**Selection of crystals that contain zinc with a given volume per atom**

Among 10 crystals that contain zinc, a crystal with a volume per atom within 0.700 Å³ of 26.465 Å³ is sought. Each candidate is calculated in turn with LDA, using the unnamed code.

The following table lists the mean atomic mass of each candidate, which is already available.

```
candidate    structure  mean atomic mass (u)
Zn5CdO6           P3m1                    45
Zn5CdTe6          C222                   100
CaZn3O4           C2/m                    38
MgZnAl4O8        F-43m                    23
InGaZnO4           R3m                    45
YZn          CsCl type                    77
MgZn3Pb2Se6       P31m                    92
ZnAl2SiO6         I4/m                    24
ZnGa2SiO6         I4/m                    33
Zn3BeCd4Te8         Pm                   105
```

For crystals that contain zinc, earlier results indicate that the volume per atom is mostly larger where the mean atomic mass is higher. The choice of candidates follows this.

The first candidate is ZnAl2SiO6, with a volume per atom of 9.732 Å³.

Being below the target, this calls for a higher mean atomic mass. MgZn3Pb2Se6, at 92 u, gives 26.401 Å³.

This crystal meets the target of 26.465 Å³ within the tolerance, and the search stops.